Finding a crystal with a target density among crystals that contain arsenic

We have 12 crystals that contain arsenic and want one with a density of 11.832 g/cm³, give or take 0.300 g/cm³. Each candidate gets its own revTPSS calculation in VASP.

The search can draw on the mean atomic mass, known for all candidates and listed below.

| candidate | mean atomic mass (u) |
|---|---|
| Al2AsP (R3m) | 40.0 |
| Ta3As5 (Pmmm) | 114.7 |
| Ga2AsP (P3m1) | 61.3 |
| InAs (zinc blende) | 94.9 |
| AlInAs2 (Pmn2_1) | 72.9 |
| Al2AsP (P3m1) | 40.0 |
| TaWMoAs3 (P3m1) | 114.3 |
| Ga4SbAs5 (I-4) | 77.5 |
| In2AsP (P3m1) | 83.9 |
| NbFeAs (half-Heusler) | 74.6 |
| AlGaAsN (P-6m2) | 46.4 |
| GaIn3As4 (Pmm2) | 89.2 |

Earlier data on crystals that contain arsenic suggest that the mean atomic mass and the density rise together: a higher mean atomic mass mostly comes with a higher density. The choice of candidates follows this.

The first candidate is NbFeAs, and its density comes out at 8.202 g/cm³. Too low. We turn to TaWMoAs3, whose mean atomic mass is higher at 114.3 u, and obtain 11.682 g/cm³. This is the crystal the search is after, found after two runs.